## Biaxial strain in the (11-20) plane and the volume per atom of Fe2Mo (P6_3/mmc)

Calculations with MACE-MPA-0, performed in MACE, are used to determine the biaxial strain in the (11-20) plane at which Fe2Mo (P6_3/mmc) attains a volume per atom of 12.341 Å³, within 0.020 Å³. Calculations can be carried out only at the following settings: -0.75, 0, +0.75 and +1.5 %.

At 0 %, the first run yields 12.228 Å³. At this stage the result was too low. It is known that stretching a crystal usually gives it more volume. Accordingly, the search moved to +1.5 %, where the calculated value was 12.447 Å³. The straight line through the two most recent points crosses the target at about +0.77 %. A run at +0.75 %, the nearest available setting, gives 12.334 Å³. This satisfies the tolerance. In total the search comprised three runs.